Matching an onset of strong absorption within crystals of three elements

The goal is to find, among 9 crystals of three elements, one with an onset of strong absorption of 3.158 eV ± 0.100 eV. Each candidate is calculated with LAK in VASP.

For each candidate, the band gap is already known from previous calculations:

| candidate | band gap (eV) |
|---|---|
| SrTiO3 (cubic perovskite) | 2.4 |
| ZnGeO3 (R3c) | 2.5 |
| Mg4SeO3 (Pm-3m) | 4.2 |
| CuInS2 (P-4m2) | 0.5 |
| YCuS2 (P-4m2) | 1.8 |
| CdGeP2 (I-42d) | 1.4 |
| MgGeP2 (I-42d) | 2.1 |
| Mg2PN3 (Cmc2_1) | 4.7 |
| Mg4Se3O (Pm-3m) | 2.2 |

Previous results for crystals of three elements show band gap and onset of strong absorption rising together in most cases, with a larger band gap usually paired with a higher onset of strong absorption. This guides the selection.

For MgGeP2, the first candidate, the calculated onset of strong absorption is 2.761 eV. The value falls short. SrTiO3, with a larger band gap of 2.4 eV, is tried next and gives 3.213 eV. It is the crystal that was looked for, found after two runs.